Aim: find the biaxial strain in the (001) plane at which Zr4HfO10 (I4/mmm) has a band gap of 3.78 eV, within 0.01 eV. Calculations with SCAN in VASP. Geometries come from an earlier relaxation with PBEsol. Runs can be set up at -2.25, -1.5, -0.75 and 0 %. Intermediate settings are not possible.

Initial setting -2.25 %. Result: 3.69 eV. The starting setting was the end of the available range, and its value was too low. The search can move in one direction only. Next: -1.5 %, giving 3.78 eV. The target was 3.78 eV, and this result is within tolerance. Done.